Selecting from crystals of three elements by maximum zone-centre phonon frequency without LO shift

Sought here is a crystal among 9 crystals of three elements with a maximum zone-centre phonon frequency without LO shift of 507.5 cm⁻¹, within 20.0 cm⁻¹. Values come from MACE-MPA-0 in MACE, one candidate at a time.

Known values of the volume per atom, from earlier calculations, for each candidate:

| candidate | structure | volume per atom (Å³) |
|---|---|---|
| HfTiGe2 | Pmma | 17.6 |
| HfTaC2 | P4/nmm | 11.8 |
| Zr6ZnSb2 | P-62m | 21.8 |
| BaSrSb | Imm2 | 40.7 |
| Zr2Ta3C5 | C2/m | 11.9 |
| TaNbP2 | P-6m2 | 15.5 |
| Zn2SiO4 | Pbam | 9.5 |
| In6SiS | P-6m2 | 30.3 |
| MgGeO2 | Amm2 | 12.9 |

Among crystals of three elements, earlier results show that a larger volume per atom mostly goes with a lower maximum zone-centre phonon frequency without LO shift, and the choice follows this.

With HfTaC2 as the starting point, the result is 635.5 cm⁻¹.

Above target, so the search moves to a larger volume per atom: HfTiGe2 at 17.6 Å³ gives 224.9 cm⁻¹.

Linear estimate: a volume per atom near 13.6 Å³. The closest remaining candidate is MgGeO2 at 12.9 Å³, which yields 519.0 cm⁻¹.

That matches the target of 507.5 cm⁻¹, so this is the crystal the search was looking for. Total: three runs.